### Searching films with (100) faces that contain oxygen for a given work function

Which of 13 films with (100) faces that contain oxygen has a work function of 6.70 eV, within 0.10 eV? The work function is calculated with r2SCAN in VASP, one candidate at a time. Earlier calculations have already determined the mean nearest-neighbour distance of each candidate. These values are listed here.

\begin{tabular}{lrrr}
\hline
candidate & crystal structure & film & mean nearest-neighbour distance (Å) \\
\hline
CrO2(100) & P4\_2/mnm & 6.6 Å & 1.8380 \\
ZrHfO4(100) & Cmmm & 3.4 Å & 2.0458 \\
HfNbO4(100) & P-42\_1m & 4.8 Å & 1.9060 \\
KLaNb2O6(100) & I-42m & 5.6 Å & 2.0404 \\
TiWO4(100) & Pmn2\_1 & 4.3 Å & 1.8382 \\
RuWO4(100) & Cmmm & 13.5 Å & 1.9190 \\
Ca4Bi2O(100) & I4/mmm & 11.8 Å & 2.6984 \\
VO2(100) & P4\_2/mnm & 11.3 Å & 1.8487 \\
LaInO(100) & P4/nmm & 10.1 Å & 2.5164 \\
Ag2PdO2(100) & Immm & 9.2 Å & 2.1277 \\
MgZnCdO3(100) & P2\_1/m & 16.4 Å & 2.1030 \\
IrRuO4(100) & P-42\_1m & 4.5 Å & 1.9094 \\
CuBiSeO(100) & P4/nmm & 5.8 Å & 2.2974 \\
\hline
\end{tabular}

For films with (100) faces that contain oxygen, earlier results suggest that a larger mean nearest-neighbour distance usually comes with a smaller work function, so the choice follows that trend.

First, CuBiSeO(100) is calculated, with a work function of 4.00 eV. The result is below the target. The next candidate should have a smaller mean nearest-neighbour distance, and CrO2(100) (mean nearest-neighbour distance 1.8380 Å) gives 6.64 eV. This crystal is the one sought, and the search ends.